# Selecting from crystals with the zinc-blende structure by minimum direct gap

The question is which of 10 crystals with the zinc-blende structure reaches a minimum direct gap of 1.2 eV, with a tolerance of 0.1 eV. PBEsol calculations in VASP test one candidate at a time. Already available for each candidate is its mean atomic mass, as follows.

| candidate | mean atomic mass (u) |
|---|---|
| ScP | 37.97 |
| SiC | 20.05 |
| CaTe | 83.84 |
| GeC | 42.32 |
| MgTe | 75.95 |
| GaN | 41.87 |
| AgCl | 71.66 |
| PbS | 119.63 |
| BeTe | 68.31 |
| AgI | 117.39 |

Among crystals with the zinc-blende structure, a higher mean atomic mass mostly goes with a smaller minimum direct gap, according to earlier results. The choice of candidate follows this.

1. The first calculation, for GaN, gives 1.7 eV.
2. Since the value is too high, BeTe follows, with its higher mean atomic mass of 68.31 u. The result is 3.6 eV.
3. Against expectation, the value for BeTe moves off target. Other factors besides mean atomic mass play a part, and the search goes on. Since the value is too high, PbS follows, with its higher mean atomic mass of 119.63 u. The result is 1.1 eV.

This crystal meets the target within the tolerance, which ends the search.